Setting the mean nearest-neighbour distance of CoSi2 (fluorite) by variation of share of Si replaced by Ge

For CoSi2 (fluorite), the share of Si replaced by Ge was sought at which the mean nearest-neighbour distance equalled 2.327 Å to within 0.006 Å. The mean nearest-neighbour distance was calculated with r2SCAN using VASP 6.6.1. Only the settings 0, 25, 50, 75 and 100 % were accessible to the calculations.

The first run, at 75 %, gave 2.392 Å. Being too high, the result called for a second run, since one run alone did not indicate the direction. At 25 %, the value was 2.329 Å. The target was reached at 25 %, with a value of 2.329 Å. The search had taken two runs.